## Finding a crystal with the required band gap among crystals that contain chlorine

Problem: which of the 11 crystals that contain chlorine has a band gap of 1.9 eV, to within 0.2 eV? The band gap is calculated with PBE in VASP 6.6.1, one candidate at a time. From earlier calculations, the formation energies of the candidates are as follows.

| candidate | structure | formation energy (eV/atom) |
|---|---|---|
| Ta2Ag2P3Cl3 | Amm2 | -0.35 |
| Sr2Pb2Bi2AsCl3 | Cm | -1.07 |
| RbNiCl3 | P6_3/mmc | -1.22 |
| Be2InN2Cl | P-6m2 | -0.30 |
| CsCaI2Cl | P4/mmm | -1.92 |
| Au2BrCl | I4_1md | -0.22 |
| Na3BrCl2 | P-6m2 | -1.73 |
| Cs3KCl4 | Pm-3m | -1.97 |
| Y2Ni3SbCl | R3m | -0.52 |
| Cs2Pb2I3Cl3 | Pmm2 | -1.32 |
| K2SnPbICl5 | Pmmm | -1.31 |

We are guided by earlier results for crystals that contain chlorine: where the formation energy is higher, the band gap is mostly smaller.

The calculation for Ta2Ag2P3Cl3, taken first, gives 0.0 eV. Too low, so Sr2Pb2Bi2AsCl3 is tried next, with its lower formation energy of -1.07 eV/atom. Result: 0.2 eV. The value is too low. Moving to a lower formation energy, Na3BrCl2 (-1.73 eV/atom) gives 3.9 eV. The linear estimate for the formation energy is about -1.37 eV/atom. The nearest candidate left is Cs2Pb2I3Cl3 (-1.32 eV/atom), giving 1.9 eV. This crystal therefore meets the requirement, which ends the search.